# The share of As replaced by P at which InAs (zinc blende) attains a specified density

The aim is to find the share of As replaced by P at which InAs (zinc blende) attains a density of 5.21 g/cm³ (tolerance 0.04 g/cm³). Calculations with PBE+D3(BJ) in CP2K are used to answer this. Only the settings 0, 25, 50, 75 and 100 % are accessible to the calculations.

A first calculation is made at 25 %, with the result 5.28 g/cm³. Being too high, the result calls for a second run to establish the direction. At 75 %, the value is 4.91 g/cm³. Between 25 % and 75 % the target must be crossed, and 50 % is therefore taken next. It returns 5.10 g/cm³. The results for the adjacent settings 25 % and 50 % enclose the target of 5.21 g/cm³, yet both lie outside the tolerance. The search thus ends without a match. The better of the two is 25 %, at 5.28 g/cm³. Linear interpolation between the results indicates a crossing at about 35 %.